# Biaxial strain in the (010) plane as a route to a target minimum direct gap in WMo3Te8 (Pmm2)

For WMo3Te8 (Pmm2), we seek the biaxial strain in the (010) plane at which the minimum direct gap comes to 0.847 eV within 0.007 eV, using rev-vdW-DF2 calculations in VASP. Calculations are available only at -1.6, -0.8, 0, +0.8 and +1.6 %, so the answer must be chosen from these settings.

At 0 %, the starting point, the result is 0.808 eV.

The value is below the target. As a single point gives no direction, the next run is at −0.8 %, which yields 0.768 eV.

The last two points, joined by a straight line, meet the target at roughly +0.78 %. The closest available setting is +0.8 %, with a result of 0.845 eV.

The result is within the tolerance, which ends the search after three runs.